Among 10 crystals of space group P-3m1, I looked for a refractive index of 1.98 to within 0.05, calculating one candidate at a time with PBEsol in the unnamed code. Before choosing, it helps to look at the minimum direct gap of the candidates, which earlier calculations have already supplied. The table below gathers them.

```
candidate   minimum direct gap (eV)
Ca2CdO3                         2.7
K3NaTe2O8                       2.6
Sr2MgS3                         3.1
La2O3                           3.9
Y2InN3                          1.9
SrCaO2                          3.3
K2Al2Sb2O7                      3.6
CaMg2Sb2                        1.4
Ba3TiSn2O9                      3.0
Y2Se3                           1.5
```

In earlier results for crystals of space group P-3m1, a larger minimum direct gap is mostly paired with a lower refractive index. I used that pattern to decide which candidate to try. I began with Ba3TiSn2O9 and got 2.27. The result is above the target, so I picked K2Al2Sb2O7, whose minimum direct gap is larger at 3.6 eV. It gives 1.79. By a straight line through the last two points, the target should lie at a minimum direct gap near 3.4 eV. I chose SrCaO2 (3.3 eV) and got 2.00. That meets the target of 1.98, so this crystal is the one.